An effective electron mass of 0.179 mₑ, within 0.020 mₑ, is the target for a search among 10 crystals of four elements. Each candidate is calculated in turn with AM05 in Quantum ESPRESSO. The geometries used here were obtained from an earlier relaxation with LDA.

Values of band gap from earlier calculations are available for all candidates. They are given below.

| candidate | band gap (eV) |
|---|---|
| MgZn4SeS4 (R3m) | 1.76 |
| Li2TaSbO6 (R3) | 3.27 |
| KNaH4N2 (Pm) | 2.15 |
| Cs2NaBiF6 (Fm-3m) | 4.99 |
| Li2SiGeO5 (Cc) | 4.41 |
| KTlH4N2 (Pm) | 0.83 |
| AlGa4As3P2 (R3m) | 1.02 |
| Hf3TiSi2C6 (P31m) | 0.54 |
| Cs2NaAlF6 (Fm-3m) | 7.55 |
| RbKH4N2 (Pm) | 2.37 |

For crystals of four elements, earlier results indicate that the effective electron mass is mostly larger where the band gap is larger. Candidates are chosen accordingly.

The first candidate is AlGa4As3P2, with a calculated effective electron mass of 0.092 mₑ. A larger band gap is sought because the last value is too low. The candidate MgZn4SeS4 (1.76 eV) is taken and gives 0.176 mₑ. This is the crystal that was looked for. The search is concluded after two runs.